Let's find the strain along [001] under uniaxial stress at which the band gap of VCoSi (half-Heusler) hits 0.743 eV, within 0.007 eV. We use GPAW 26.7.0 with r2SCAN for each run. The geometry of each crystal comes from an earlier relaxation with PBE. The list of possible settings is short: 0, +1, +2 and +3 %. Nothing outside that list can be run.

First we try 0 %. The result is 0.834 eV. Since the first run sat at one end of the range and its value was already too high, there is only one direction left to go. So we move to +1 %, which gives 0.789 eV.

If we draw a straight line through the last two points, it hits the target near +2.0 %. So we run at +2 %, the closest available setting, and get 0.743 eV. Close enough, so no further runs are needed.